## Screening crystals that contain molybdenum for a crystal with a given density

We search 8 crystals that contain molybdenum for a density of 12.0 g/cm³, within 0.2 g/cm³, running PBEsol in GPAW for one candidate at a time. The mean atomic masses of all candidates are available beforehand and listed here:

<table>
<tr><th>candidate</th><th>structure</th><th>mean atomic mass (u)</th></tr>
<tr><td>ZrMoSi3Ge</td><td>Amm2</td><td>57</td></tr>
<tr><td>FeMo6Se8</td><td>R-3</td><td>84</td></tr>
<tr><td>V3MoSe8</td><td>C2/m</td><td>73</td></tr>
<tr><td>VAlMo</td><td>I4mm</td><td>58</td></tr>
<tr><td>TaNbMo2</td><td>P4/mmm</td><td>116</td></tr>
<tr><td>Ta2ReMoP4</td><td>P3m1</td><td>96</td></tr>
<tr><td>IrMoGe2</td><td>P2_1</td><td>108</td></tr>
<tr><td>Mo6SbS8</td><td>R-3</td><td>64</td></tr>
</table>

The choice is guided by earlier results for crystals that contain molybdenum, where a higher mean atomic mass mostly went along with a higher density.

The first candidate is VAlMo, with a density of 6.6 g/cm³.

That's too low, so next is a crystal with a higher mean atomic mass: IrMoGe2, at 108 u. It gives 12.1 g/cm³.

This crystal meets the target, and the search ends after two runs.